## CoPtSiGe (Pm): adjusting the biaxial strain in the (100) plane to set the volume per atom

The task is to find the biaxial strain in the (100) plane that gives CoPtSiGe (Pm) a volume per atom of 13.924 Å³ within 0.040 Å³. Each run is a PET-OMAD-S calculation in UPET. Only -1.5, 0, +1.5 and +3 % are available as settings for the runs.

Starting at 0 %, the result is 13.692 Å³. So far the value is too low. The next setting follows from the fact that stretching a crystal usually gives it more volume, which points to +1.5 %. Its result is 13.935 Å³. That is within the tolerance, so the search stops here. Between the calculated points, 13.924 Å³ would be hit at about +1.43 %.